# Step by step: choosing the biaxial strain in the (001) plane for a wanted band gap in WO3 (P4/ncc)

In this example, the question is at which biaxial strain in the (001) plane the band gap of WO3 (P4/ncc) reaches 0.54 eV, within 0.01 eV. To answer it, we run calculations with PBEsol in the unnamed code. Keep in mind that runs can only be done at the following settings: 0, +1.2, +2.4 and +3.6 %.

At 0 %, the first run comes out at 1.04 eV. The first run already used a setting at the end of the range, and its value came out too high. That leaves only the settings on one side of it, so the next run uses +1.2 %. It gives 0.70 eV.

We are moving the right way but have not arrived. A run further on, at +2.4 %, gives 0.54 eV. This result is close enough to the target of 0.54 eV, and the search stops here after three runs.